Calculations with PBEsol, run in VASP 6.6.1, are used here to find the share of S replaced by Se that brings the transverse speed of sound of Li2S (antifluorite) to 4.422 km/s within 0.070 km/s. The calculations can only be run at a fixed set of settings: 0, 25, 50, 75 and 100 %.

At 100 %, the starting point, the result is 3.027 km/s. A shortfall at the very edge of the range tells us where not to look. The search therefore continues on the one remaining side with 50 %, which returns 3.562 km/s. Closer, but not close enough. Pushing on to 25 % gives 3.945 km/s. The last step went the right way but not far enough, so the next run goes further, to 0 %. It gives 4.467 km/s. That is within the tolerance, so the search ends after four runs. For exactly 4.422 km/s, interpolation between the runs gives a setting of about 2.2 %.